For Ag3Pt (Cu3Au type), the biaxial strain in the (001) plane giving a mean nearest-neighbour distance of 2.829 Å within 0.001 Å is searched for, using PBEsol as implemented in VASP 6.6.1. The settings considered here are restricted to 0, +0.75, +1.5 and +2.25 %.

The first run, at 0 %, yields 2.834 Å.

The first calculation used the setting at one end of the range and gave a value above the target. The search was accordingly restricted to the remaining side, where +0.75 % yielded 2.829 Å. The target is thus reached within the tolerance, and the search was completed after two runs.